This section determines the biaxial strain in the (001) plane required for Si2Ge (C2/c) to reach a density of 3.52 g/cm³ within 0.01 g/cm³. All runs were performed in UPET at the PET-OMAD-S level. No settings other than -3.6, -2.4, -1.2 and 0 % are accessible in the calculations.

At 0 %, the first calculation yielded 3.43 g/cm³. As the result is too low and stretching a crystal usually lowers its density, the search was moved accordingly. With -2.4 %, 3.56 g/cm³ was obtained. From a straight line through the last two points, the target is expected at approximately -1.7 %, so the nearest available setting, -1.2 %, was used next, giving 3.49 g/cm³. Between -2.4 % and -1.2 %, two adjacent settings, the target of 3.52 g/cm³ is crossed, but neither result is close enough to it. The nearest value is 3.49 g/cm³, for -1.2 %. By linear interpolation, the target would be reached at about -1.7 %.